We want the biaxial strain in the (0001) plane at which TaNbSe2S2 (P3m1) has a volume per atom of 19.118 Å³, within 0.090 Å³. The calculations for this are done with PBE+D3(BJ) in VASP. One practical point before we go on: calculations can be done only at -3, -1.5, 0, +1.5 and +3 %.

Our first run is at +3 %. It gives 20.945 Å³.

The value so far is too high. Since stretching a crystal usually gives it more volume, the next run uses 0 %, and it gives 20.074 Å³.

With a straight line through the two latest results, we expect the target near −3.3 %. The nearest setting we have is −3 %, and there we get 19.083 Å³.

Good, that lies within the tolerance of the target value. The search ends here.